**Which of the crystals of space group P-6m2 reaches a given mean nearest-neighbour distance**

This section searches 12 crystals of space group P-6m2 for a mean nearest-neighbour distance of 2.474 Å within 0.030 Å. Each candidate is calculated in turn with LDA in the unnamed plane-wave code. The table below lists the known mean atomic mass of every candidate.

```
candidate   mean atomic mass (u)
Y2Te2S                        93
AlB3P4                        23
La2ZnGaNi8                    74
La2AlGaNi8                    70
AlB3As4                       45
AlBPN                         21
WMo2C3                        69
AlB3N4                        14
AlBAsN                        32
B2AsN                         28
TaReW2S8                      83
Nb4CN3                        53
```

The choice follows a trend from earlier results for crystals of space group P-6m2: where the mean atomic mass is higher, the mean nearest-neighbour distance is mostly larger as well.

We calculate Nb4CN3 first and obtain 2.175 Å. The result is too low. A higher mean atomic mass points to La2ZnGaNi8, with 74 u, and the calculation gives 2.466 Å. The value lies within the tolerance, so this is the crystal in question and no further candidates need checking.